### A chosen band gap sought among crystals of space group R32

Calculations with PBEsol in VASP, one candidate at a time, look for a band gap of 1.02 eV within 0.09 eV among 11 crystals of space group R32.

Each candidate with its mean atomic mass, known beforehand:

```
candidate	mean atomic mass (u)
Na2SbNO6	27.77
LaCo3B4O12	27.55
RbLiTa2O6	55.03
W3P2N	104.58
Mg6P3Br2Cl	36.17
AlGaB2O6	21.43
YAlSe3	70.56
Ti3W5	132.85
Ta2NbN3	82.80
Ta3C2N	96.81
Pd6Te5Se	112.96
```

For crystals of space group R32, earlier results link a higher mean atomic mass mostly to a smaller band gap. The choice of candidates follows this.

1. Candidate 1 is Pd6Te5Se, with a band gap of 0.00 eV.
2. Since the result falls short, the next pick has a lower mean atomic mass: Ta3C2N at 96.81 u, yielding 0.00 eV.
3. Below the target, so a lower mean atomic mass is tried next. YAlSe3, at 70.56 u, gives 1.03 eV.

This crystal is the one looked for, and the search ends here.